# The minimum direct gap of Hf6TeSeS10 (single layer) as a function of biaxial strain in its plane: locating a target value

Using HSE06 in VASP, we search for the biaxial strain in its plane at which the minimum direct gap of Hf6TeSeS10 (single layer) equals 1.79 eV, give or take 0.02 eV. Before these calculations, the structures were relaxed using PBE, which is not the method used for the values here. Since calculations could be done at 0, +1, +2 and +3 % only, the question must be answered among these values.

We begin at +1 % and obtain 1.53 eV.

This is too low, and a single run does not tell us which way to move, so a second run is made at +2 %. It gives 1.66 eV.

Fitting a straight line to the last two runs puts the target at about +3.0 %. We take +3 %, as close as we can get, and find 1.78 eV.

Since this is within the tolerance of the target value, the search is complete after three runs.